## Matching a target maximum zone-centre phonon frequency without LO shift within crystals that contain potassium

Among 11 crystals that contain potassium, we look for a maximum zone-centre phonon frequency without LO shift of 1305 cm⁻¹ within 20 cm⁻¹, running PET-OMat-S calculations in UPET for one candidate at a time. Each candidate comes with a known mean atomic mass, listed below.

<table>
<tr><th>candidate</th><th>structure</th><th>mean atomic mass (u)</th></tr>
<tr><td>K2PdAs2</td><td>Cmcm</td><td>66.9</td></tr>
<tr><td>K2Cd2I3Cl3</td><td>P-4m2</td><td>79.0</td></tr>
<tr><td>KMgBi</td><td>P4/nmm</td><td>90.8</td></tr>
<tr><td>KBaV2O6</td><td>Fm-3m</td><td>37.4</td></tr>
<tr><td>KLaAl8</td><td>C2/m</td><td>39.4</td></tr>
<tr><td>K6HS2Cl</td><td>C2</td><td>33.5</td></tr>
<tr><td>KGe2Br5</td><td>I4/mcm</td><td>73.0</td></tr>
<tr><td>KNaNbSe2</td><td>P3m1</td><td>62.6</td></tr>
<tr><td>KSbN2O8</td><td>R-3</td><td>26.4</td></tr>
<tr><td>Cs3KAg2As2</td><td>Pm</td><td>100.4</td></tr>
<tr><td>K4CuP2</td><td>R-3m</td><td>40.3</td></tr>
</table>

The search relies on earlier results for crystals that contain potassium, in which a higher mean atomic mass mostly comes with a lower maximum zone-centre phonon frequency without LO shift.

The first candidate is K4CuP2, and its maximum zone-centre phonon frequency without LO shift comes out at 393 cm⁻¹. The result is too low, so we move to a crystal with a lower mean atomic mass: KSbN2O8, with 26.4 u. It gives 1319 cm⁻¹. With this result the crystal matches 1305 cm⁻¹, and the search stops after two runs.